### Which of the antimony-doped crystals has the wanted change in volume per atom

Which of 10 antimony-doped crystals has a change in volume per atom of 1.40 %, within 0.09 %? We calculate the change in volume per atom for one candidate at a time with PBE in CP2K 2026.2. From earlier calculations, the candidates have these distances to the site's neighbours:

| candidate | crystal structure | defect | mean distance to neighbours (Å) |
|---|---|---|---|
| Si4Ge3Sn | P3m1 | Sb-doped, cell of 32 atoms | 2.6545 |
| CdTe | Imm2 | Sb-doped, +1% biaxial strain in the (110) plane, cell of 32 atoms | 2.7881 |
| Ge3N4 | P6_3/m | Sb-doped, cell of 28 atoms | 2.0855 |
| In5As2P3 | R3m | Sb-doped, cell of 30 atoms | 2.8093 |
| HfGeSn2O8 | Cmm2 | Sb-doped, cell of 24 atoms | 2.1503 |
| Si3Ge4Sn | Amm2 | Sb-doped, cell of 32 atoms | 2.6930 |
| PbS | rock salt | Sb-doped, cell of 32 atoms | 2.9161 |
| Pb6Te5Se | C2/m | Sb-doped, cell of 24 atoms | 3.1886 |
| Si3Ge5 | P3m1 | Sb-doped, cell of 32 atoms | 2.6369 |
| BAs | zinc blende | Sb-doped, cell of 32 atoms | 2.2265 |

In antimony-doped crystals, a larger distance to the site's neighbours tends to come with a smaller change in volume per atom. Earlier results show this, and it steers the next pick.

Sb-doped HfGeSn2O8 is tried first. Its change in volume per atom is 1.71 %.

The result exceeds the target, so a larger distance to the site's neighbours is needed. Sb-doped BAs has 2.2265 Å and gives 1.92 %.

The result for Sb-doped BAs moved away from the target, against the rule of thumb. So distance to the site's neighbours is not all that counts. The search goes on. We need to come down, so we choose Sb-doped Si3Ge5, whose distance to the site's neighbours is larger, at 2.6369 Å. This gives 2.01 %.

The result for Sb-doped Si3Ge5 went the wrong way. The distance to the site's neighbours does not fully control the result. The search continues. We need to come down, so we choose Sb-doped In5As2P3, whose distance to the site's neighbours is larger, at 2.8093 Å. This gives 1.46 %.

This is the crystal we looked for.